At which pressure does the mean nearest-neighbour distance of K2Li2AsBr (R3m) come to 2.838 Å, within 0.006 Å? We answered this with r2SCAN calculations in the unnamed code. Only 0, 0.5, 1 and 2 GPa are available as settings for the runs.

Starting at 0 GPa, we obtain 2.891 Å. It is known that pressure usually brings the atoms closer together. The result so far was too high, so the next setting was 1 GPa. This gave 2.851 Å.

The value moved toward the target but did not reach it. The next run, at 2 GPa, gives 2.819 Å. No available setting reaches 2.838 Å within the tolerance. The two neighbouring settings 1 GPa and 2 GPa give results on either side of it. Of these, 1 GPa is closer, with 2.851 Å. Linear interpolation places the target at about 1.41 GPa.